Among 12 crystals that contain zinc, one is sought whose band gap lies within 0.090 eV of 0.789 eV. The band gap is obtained candidate by candidate from WC calculations in Quantum ESPRESSO. The geometries were taken from an earlier relaxation with LDA. The known mean atomic masses of the candidates are as follows.

| candidate | structure | mean atomic mass (u) |
|---|---|---|
| Cs2Zn3TeN2 | P6/mmm | 77.2 |
| MgZn4S5 | R3m | 44.6 |
| ZnGeN2 | R3m | 41.5 |
| ZnCd6S7 | I-4m2 | 68.9 |
| ZnSnN2 | R3m | 53.0 |
| ZnHg6S7 | I-4m2 | 106.7 |
| ZnSiN2 | R3m | 30.4 |
| Zn3Tl2TeN2 | P6/mmm | 95.1 |
| Mg3Zn5O8 | Pm | 33.0 |
| MgZnO2 | P3m1 | 30.4 |
| MgZnO2 | Cm | 30.4 |
| MgZnO2 | R-3m | 30.4 |

Within crystals that contain zinc, earlier work shows that a smaller band gap is mostly found together with a higher mean atomic mass, and candidates are chosen accordingly.

The first candidate is ZnCd6S7, with a band gap of 1.071 eV. The result exceeds the target. The next candidate is therefore Cs2Zn3TeN2, whose mean atomic mass is higher at 77.2 u, and it yields 0.736 eV. This crystal meets the target within the tolerance and is the one sought, found after two runs.